Among 10 crystals that contain lithium, we looked for one with a band gap of 2.26 eV, within 0.10 eV. The band gap was calculated with PBE in CP2K, candidate by candidate. Earlier work had computed the mean nearest-neighbour distance for all candidates. The values follow.

| candidate | structure | mean nearest-neighbour distance (Å) |
|---|---|---|
| Li3Sc | Cu3Au type | 3.131 |
| Li3NbTeS3 | R3m | 2.407 |
| LiNbF6 | R-3 | 1.941 |
| LiZrCuS3 | Cmcm | 2.418 |
| Li2ScRhO4 | P-3m1 | 1.859 |
| LiNb2AgN3F3 | C2 | 1.968 |
| LiNbO3 | P4mm | 1.940 |
| LiGaCdPt | F-43m | 2.767 |
| Li2ICl | R-3m | 2.761 |
| Li9BiSb2 | Immm | 2.862 |

Among crystals that contain lithium, a larger mean nearest-neighbour distance had mostly gone with a smaller band gap in earlier results. We used this to choose.

We started with Li9BiSb2. It gave 0.45 eV. Too low. The next candidate needed a smaller mean nearest-neighbour distance. Li3NbTeS3 had 2.407 Å and gave 2.20 eV. This was the one. It met the target of 2.26 eV, and the search ended after two runs.